Finding the strain along [1-100] under uniaxial stress at which SiC (P6_3mc) has the desired mean nearest-neighbour distance

Calculations with Tersoff, run in LAMMPS, are used to find the strain along [1-100] under uniaxial stress that gives SiC (P6_3mc) a mean nearest-neighbour distance of 1.8550 Å within 0.0009 Å. Only the settings -1.6, -0.8, 0, +0.8 and +1.6 % are available for runs.

A first run is made at 0 %. It gives 1.8710 Å.

As stretching a crystal usually moves its atoms apart, and the present result is too high, the setting -0.8 % lies on the appropriate side. Its run gives 1.8629 Å.

The last two runs, joined by a straight line, point to about -1.58 %. At -1.6 %, the nearest setting available, the result is 1.8551 Å.

The result lies within the tolerance of the target value, so the search is complete after three runs.

All runs described above are listed below in the order in which they were made.

| strain (%) | mean nearest-neighbour distance (Å) |
|---|---|
| 0 | 1.8710 |
| -0.8 | 1.8629 |
| -1.6 | 1.8551 |